### Identification of a crystal with a target mean nearest-neighbour distance among crystals of space group P6/mmm

Which of the 14 crystals of space group P6/mmm has a mean nearest-neighbour distance of 2.024 Å? A result within 0.030 Å is accepted, and the mean nearest-neighbour distance is obtained for each candidate separately from LDA calculations in ABINIT. Below, each candidate is listed together with its known mean atomic mass.

```
candidate,mean atomic mass (u)
NbB2,38
CaPd5,95
YGa2,76
YSi2,48
VB2,24
SrPd5,103
CaPt5,169
HfB2,67
SrZn5,69
SrAg5,104
ZrB2,38
AlB2,16
YB2,37
CaZn5,61
```

The selection is guided by earlier results for crystals of space group P6/mmm, in which a higher mean atomic mass mostly accompanies a larger mean nearest-neighbour distance.

1. The search is begun with SrZn5, for which 2.654 Å is obtained.
2. Since the result exceeds the target, the next candidate should have a lower mean atomic mass. AlB2 is chosen (16 u), and 1.930 Å is obtained.
3. The linear estimate from the last two results is a mean atomic mass of about 23 u. Since VB2, at 24 u, is the closest candidate remaining, it is calculated next, giving 1.893 Å.
4. The rule of thumb is not followed by VB2, whose result lies further from the target. Factors other than the mean atomic mass must therefore play a part, and the search is continued. Since the result falls short of the target, the next candidate should have a higher mean atomic mass. ZrB2 is chosen (38 u), and 2.044 Å is obtained.

The search is concluded here, as this crystal gives the required value.